Searching crystals that contain aluminium for a given Young's modulus

The workflow calculates the Young's modulus of 11 crystals that contain aluminium, one at a time. It stops when a result lies within 7.00 GPa of 106.36 GPa. The calculations use MACE-MPA-0 in MACE.

For each candidate, the formation energy is already known from earlier calculations. The table shows these values.

```
candidate,structure,formation energy (eV/atom)
Ti4AlAsC2,P-6m2,-0.830
YAl2BiO6,P-3m1,-2.743
Sc2AlGa3N6,Pm,-0.822
AlGa2InSb3P,Pm,-0.168
Al2Ga2Cu7,P-6m2,-0.114
TiAl4Mo,Amm2,-0.310
AlGa4Sb2As3,Cm,-0.275
ScAlIn2N4,R3m,-0.588
AlGa2In3As4P2,C222,-0.310
AlGaPN,Pmm2,-0.541
TiAl2Rh,P4/mmm,-0.648
```

Earlier results for crystals that contain aluminium show that those with a higher formation energy mostly have a lower Young's modulus. This guides the choice of candidates.

Candidate one is YAl2BiO6. It yields 173.75 GPa.

The value exceeds the target. A crystal with a higher formation energy is chosen next: Ti4AlAsC2, at −0.830 eV/atom. It gives 223.40 GPa.

The rule of thumb fails for Ti4AlAsC2, whose result moved away from the target. This shows that the formation energy does not explain everything. The search proceeds. Since the value is too high, the next crystal needs a higher formation energy. Al2Ga2Cu7 has a formation energy of −0.114 eV/atom. Its calculated value is 109.60 GPa.

This crystal is the one that was looked for. The search ends here.